The question is simple to state: what biaxial strain in its plane gives PtSnSe4 (single layer) an electron affinity of 4.617 eV, to within 0.005 eV? Calculations with PBE in VASP provide the answer. I can only run the calculation at the following settings: -3, -1.5, 0, +1.5 and +3 %.

I start with a run at 0 % and obtain 4.639 eV. The value is too high. With only one run I cannot tell in which direction to move, so I try -3 % next and obtain 4.592 eV.

If I draw a straight line through the last two results, it meets the target near -1.4 %. I run the closest available setting, -1.5 %, and obtain 4.615 eV. This result lies within the tolerance of the target value, so no further run is needed.

The table below lists all the runs I have just described, in the order in which I made them.

```
strain (%)  electron affinity (eV)
0                            4.639
-3                           4.592
-1.5                         4.615
```